The goal here is to find the share of Sb replaced by As at which AlGa5Sb6 (C222) has a transverse speed of sound of 2.711 km/s, within 0.020 km/s. We answer this with MACE-MPA-0+D3(BJ), using MACE. You may choose only among 0, 33.3, 66.7, 83.3 and 100 %, since no other settings can be run.

The first run, at 83.3 %, gives 2.529 km/s. We are below the target, but one run cannot tell us the direction. A second run at 33.3 % gives 2.302 km/s. This took us further from the target. A run on the other side, at 100 %, yields 2.700 km/s. That is close enough to 2.711 km/s, and no further runs are needed.

The runs discussed above are gathered in the following table, listed in the order they were carried out.

| share replaced (%) | transverse speed of sound (km/s) |
|---|---|
| 83.3 | 2.529 |
| 33.3 | 2.302 |
| 100 | 2.700 |